### Finding the pressure at which Pt2Si (P6_3/mmc) reaches a wanted volume per atom

For Pt2Si (P6_3/mmc), we ask which pressure gives a volume per atom of 13.78 Å³, with a tolerance of 0.05 Å³, and answer it with PBEsol runs in Quantum ESPRESSO. Runs can be performed at 0, 4, 8, 12 and 16 GPa, but not at any intermediate setting.

Our first run is at 0 GPa and gives 14.54 Å³. Because pressure lowers the volume per atom, a value that is too high points toward 4 GPa. That run gives 14.25 Å³.

The last two runs suggest, on a straight line, a setting of about 10.5 GPa. We use 12 GPa and get 13.76 Å³. This lies within the tolerance, which completes the search.